We want to find the biaxial strain in the (0001) plane at which GaInSeS (R3m) has an in-plane stress of -0.7 GPa, give or take 0.2 GPa. The runs use PBE+D3(BJ) in VASP. We can run the calculation at -1.6, -0.8, +0.8 and +1.6 %, and at no other setting.

A first run at +1.6 % yields 1.5 GPa. The result so far is too high, and more stretching needs more tensile stress. On that basis the search continues with -0.8 %, which returns -0.8 GPa. That is close enough to the target of -0.7 GPa, and the search stops after two runs. For reference, interpolating between runs gives about -0.696 % as the setting for exactly -0.7 GPa.